## Screening crystals that contain germanium for a target band gap

The aim is to find which of 10 crystals that contain germanium has a band gap of 5.2 eV, within 0.2 eV. The band gap is calculated with HSE06@PBE in GPAW, one candidate at a time. The geometries of the crystals come from an earlier relaxation with r2SCAN.

Each candidate's mean atomic mass, which is already available, is given in the table below.

```
candidate                  mean atomic mass (u)
SiGe3Sn2N8 (Pm)                              43
SiGeO4 (Pnc2)                                27
Si4Ge5Sn (Cm)                                59
Ge2Bi2Te5 (Cm)                              133
SiGeSn2O8 (C2)                               39
Si3Ge2SnN8 (C2)                              33
TlGeI3 (cubic perovskite)                   132
Ge3N4 (P6_3/m)                               39
HfSiGeSnO8 (I-4)                             44
Si5Ge (P3m1)                                 36
```

The search is guided by a trend seen in earlier results for crystals that contain germanium, where a higher mean atomic mass mostly comes with a smaller band gap. The search starts with Ge2Bi2Te5. Its calculated band gap is 0.4 eV. Since the last result is too low, SiGeO4 is chosen next for its lower mean atomic mass of 27 u. The calculation gives 5.3 eV. That value is close enough to the target of 5.2 eV, so this crystal is the one sought.